We want to find, among 13 crystals of four elements, a crystal with a Debye temperature of 268 K, allowing 20 K either way. The Debye temperature is calculated one candidate after another with PET-MAD-S 1.6 in UPET 0.3.1.

The table below lists, for each candidate, the mean nearest-neighbour distance obtained in earlier calculations.

| candidate | mean nearest-neighbour distance (Å) |
|---|---|
| Y2Sc4InN7 (R3m) | 2.304 |
| Na5LiBr2Cl4 (C2) | 2.736 |
| NaLiSi4N6 (Cm) | 1.793 |
| RbKTiCl6 (F-43m) | 2.606 |
| MgZn2BeTe4 (P3m1) | 2.594 |
| SrLa2P2Cl2 (Cc) | 2.884 |
| AlGaSbN (Pmm2) | 2.132 |
| TiW2CN2 (P-6m2) | 2.161 |
| Cu2GeSe2S (Imm2) | 2.307 |
| CaMg2AsN (C2/m) | 2.247 |
| Y2Sc5AlN8 (P4/mmm) | 2.194 |
| Cd2HgTeS2 (P3m1) | 2.599 |
| Mg6AlB3S12 (Pm) | 2.089 |

For crystals of four elements, earlier results indicate that mean nearest-neighbour distance and Debye temperature mostly run against each other. A larger mean nearest-neighbour distance tends to mean a smaller value of Debye temperature, and we let this steer the search.

First we calculate NaLiSi4N6 and obtain a Debye temperature of 956 K.

Since the result is too high, we choose RbKTiCl6, whose mean nearest-neighbour distance of 2.606 Å is larger. The calculation gives 189 K.

A straight line through the last two results puts the target at a mean nearest-neighbour distance of about 2.522 Å. Of the candidates left, MgZn2BeTe4 comes nearest with 2.594 Å, and it gives 228 K.

This is too low, so we turn to a crystal with a smaller mean nearest-neighbour distance: Cu2GeSe2S, whose mean nearest-neighbour distance is 2.307 Å. It gives 277 K.

This is the crystal we were looking for, and it took four runs to find it.